Among 11 crystals of four elements, a crystal with a maximum zone-centre phonon frequency without LO shift of 138 cm⁻¹, within 30 cm⁻¹, is sought. Calculations with r2SCAN in the unnamed code are carried out for one candidate after another.

The volume per atom of each candidate, known from earlier calculations, is listed in the following table.

| candidate | structure | volume per atom (Å³) |
|---|---|---|
| Zn2AlInO5 | P6_3/mmc | 11.348 |
| Ba2HfPbO6 | P4/mmm | 15.125 |
| GaCu2BS4 | I-42m | 16.213 |
| LiAuB2C2 | P-3m1 | 10.878 |
| Sc2GaInO6 | R3 | 11.434 |
| HfTiSi2O8 | Immm | 9.625 |
| SnPb3Te2Se2 | R3m | 31.576 |
| Y2ScCu3O6 | C2/m | 14.405 |
| Sr2Sb2S3O2 | C2/m | 22.007 |
| GaInCdO4 | R3m | 12.727 |
| BaSrBiCl | P4/mmm | 38.379 |

Earlier results for crystals of four elements show that those with a larger volume per atom mostly have a lower maximum zone-centre phonon frequency without LO shift. This was used to guide the choice of candidates.

The calculation for the first candidate, Y2ScCu3O6, yields 687 cm⁻¹. A crystal with a larger volume per atom is required, as the last value is too high. BaSrBiCl, whose volume per atom is 38.379 Å³, yields 119 cm⁻¹. The target of 138 cm⁻¹ is matched within the tolerance by this crystal, and the search was closed after two runs.